Here we have 17 films with (001) faces. We want one whose ionisation energy is 6.02 eV, give or take 0.20 eV. The runs use HSE06@PBE in GPAW, one candidate at a time. The structures used here come from an earlier relaxation with r2SCAN. The band gap of every candidate is known from earlier calculations. Here they are.

```
candidate	crystal structure	film	band gap (eV)
TaInO4(001)	P2/c	5.2 Å	4.51
ZnS(001)	P4_2/mnm	3.8 Å	4.37
KNaTe(001)	Pnma	9.2 Å	2.51
MgSe(001)	rock salt	8.2 Å	2.75
CaI2(001)	Pnnm	11.4 Å	4.67
PtSnSe(001)	P2_13	6.4 Å	1.07
ZrO2(001)	P2_1/c	5.2 Å	5.83
HfO2(001)	P4_2/mnm	6.4 Å	5.79
NbAlO4(001)	C2/m	18.5 Å	5.27
MgZnO2(001)	–	8 Å, Zn at the surface	3.13
Sr2PdO3(001)	Immm	19.1 Å	1.95
BaTeO3(001)	P2_1/m	6.8 Å	4.99
NaReO4(001)	I4_1/a	11.5 Å	5.17
Al2Ge2O7(001)	C2/c	13.7 Å	5.39
BaSrTe2(001)	–	13 Å, Ba at the surface	2.34
RbCl(001)	rock salt	10.0 Å	5.99
Y2HfO5(001)	Cmcm	5.4 Å	3.93
```

The band gap helps us here. In earlier results for films with (001) faces, crystals with a larger band gap mostly also had a higher ionisation energy. We begin with Al2Ge2O7(001) and obtain 9.19 eV. Too high. We need a smaller band gap, so we take KNaTe(001) (2.51 eV). It gives 3.96 eV. A linear estimate through the two most recent results gives a band gap of about 3.64 eV. Of the candidates still available, Y2HfO5(001) lies nearest at 3.93 eV, and its result is 5.19 eV. The straight line through the last two results reaches the target at a band gap of about 4.89 eV, and BaTeO3(001) (4.99 eV) is closest among those left. It gives 6.19 eV. This crystal meets the target of 6.02 eV. The search ends after four runs.